The question was at which share of S replaced by Se the lattice parameter a of SnS2 (single layer) would be 3.73 Å, with a tolerance of 0.01 Å. It was answered by runs with r2SCAN in VASP. The available settings were limited to 0, 37.5, 50, 75 and 100 %, and no runs were made at other values.

At 100 %, the starting point, the result was 3.84 Å. At the outermost setting, the first run had returned a value above the target. The search continued on the one remaining side with 75 %, which gave 3.79 Å.

A linear estimate from the last two runs gave about 45 %, and the calculation was therefore made at 50 %, the nearest setting, yielding 3.75 Å. From the last two runs, a linear estimate placed the target at roughly 38 %. The nearest setting available was 37.5 %, which gave 3.73 Å. The target of 3.73 Å was thereby met within the tolerance, and the search ended after four runs.